Biaxial strain in the (0001) plane required for a given density of ScGaIn2O6 (R3)

The aim is to find the biaxial strain in the (0001) plane at which the density of ScGaIn2O6 (R3) reaches 6.567 g/cm³, within 0.010 g/cm³. This is determined with r2SCAN+D3(BJ) calculations in the unnamed plane-wave code. Runs are available at -3.6, -2.4, -1.2 and 0 % and at no intermediate or further settings.

At 0 %, the first calculation gives 6.320 g/cm³. The result so far is too low. Since stretching a crystal usually lowers its density, the next run used -2.4 %, which gave 6.479 g/cm³. Drawing a straight line through the last two points puts the target near -3.7 %. The run at -3.6 %, the nearest available setting, gives 6.561 g/cm³. This is within the tolerance, so the search ends after three runs.

The table below lists all runs described above in the order in which they were carried out.

\begin{tabular}{lr}
\hline
strain (\%) & density (g/cm³) \\
\hline
0 & 6.320 \\
-2.4 & 6.479 \\
-3.6 & 6.561 \\
\hline
\end{tabular}